Screening crystals that contain nitrogen for a given density

Search over 13 crystals that contain nitrogen for a density of 6.95 g/cm³, within 0.20 g/cm³. Method: RPBE. Program: Quantum ESPRESSO. One candidate per run.

For every candidate, the mean atomic mass is already known. It is listed below.

\begin{tabular}{lr}
\hline
candidate & mean atomic mass (u) \\
\hline
Ti4CN3 (Pm-3m) & 30.7 \\
ScAlN2 (P-4m2) & 25.0 \\
AlIn3N4 (P3m1) & 53.4 \\
HfTi2CN2 (P3m1) & 52.4 \\
InAlN2 (P3m1) & 42.5 \\
B2PN (R3m) & 16.7 \\
V4CN3 (Pm-3m) & 32.2 \\
Mn3GaN (Pm-3m) & 49.7 \\
GaCd3N (Pm-3m) & 84.2 \\
ScGaN2 (P3m1) & 35.7 \\
ZnGeN2 (P3m1) & 41.5 \\
Al4PN3 (P-43m) & 22.6 \\
YAlN2 (R-3m) & 36.0 \\
\hline
\end{tabular}

Among crystals that contain nitrogen, those with a higher mean atomic mass mostly have a higher density. The search uses this.

The first candidate is ScAlN2. Its density is 3.27 g/cm³. That is too low. So the next candidate has a higher mean atomic mass: AlIn3N4, with 53.4 u. It gives 5.96 g/cm³. Too low, so the search moves to a higher mean atomic mass. GaCd3N has 84.2 u and gives 6.82 g/cm³. This is the crystal searched for. The search ends.